Which of the crystals that contain tellurium has the wanted band gap

Among 10 crystals that contain tellurium, we look for one that reaches a band gap of 0.57 eV, within 0.04 eV, calculating each candidate with PBEsol+D3(BJ) in GPAW. A relaxation with PBEsol precedes these calculations and supplies the structures.

The known mean atomic mass of all candidates appears in the following table.

```
candidate            mean atomic mass (u)
Hg3PbTe3Se (P4/mmm)                 158.8
CdHg3Te3Se (P4/mmm)                 147.0
BiSbTe2Se2 (Cm)                     124.0
GaCuTe2 (I-42d)                      97.1
ZnGaInTe4 (I-4)                     108.6
AuSbTe2 (P3m1)                      143.5
ZnTe (rock salt)                     96.5
Mg3TeC (Pm-3m)                       42.5
Cd4Te3Se (P-4m2)                    113.9
MgCdTeS (P3m1)                       74.1
```

The choice follows a trend from earlier results for crystals that contain tellurium: those with a higher mean atomic mass mostly have a smaller band gap. We begin with GaCuTe2 and obtain 0.37 eV. Since the value is too low, we choose MgCdTeS, with a lower mean atomic mass of 74.1 u. The calculation gives 0.55 eV. So the search ends here, with the crystal it looks for.